## Searching crystals that contain cadmium for a given band gap

So we have 12 crystals that contain cadmium to pick from. Target band gap: 2.104 eV, tolerance 0.040 eV. Calculations are PBE in GPAW, one crystal at a time. One thing to know: the crystal structures came from an earlier relaxation with PBEsol.

For each candidate we already know the mean atomic mass. Here it is:

| candidate | mean atomic mass (u) |
|---|---|
| BaSrCdO3 (Imm2) | 64.23 |
| Mg2ZnCdS4 (Pm) | 44.33 |
| Cd4Te3S (Pm) | 108.06 |
| Zn3Cd4Te6Se (Cm) | 106.45 |
| Nb2ZnCdS7 (C2) | 53.46 |
| GaCd2AgS4 (Pmn2_1) | 66.33 |
| CdSnS2 (P-6m2) | 73.81 |
| MgCd2O3 (Cm) | 49.52 |
| CdPbTe2 (R-3m) | 143.70 |
| CdSnS2 (R-3m) | 73.81 |
| ZnCd3Se4 (P3m1) | 89.81 |
| Cd2Hg2Te2SeS (Pmm2) | 124.03 |

Earlier results for crystals that contain cadmium show a pattern. Those with a higher mean atomic mass mostly have a smaller band gap. We use that to pick the next candidate. Start with Cd2Hg2Te2SeS. It comes out at 0.000 eV. The value is too low, so we move to a lower mean atomic mass. We take Mg2ZnCdS4 (44.33 u) and get 2.126 eV. So this is the crystal we were looking for.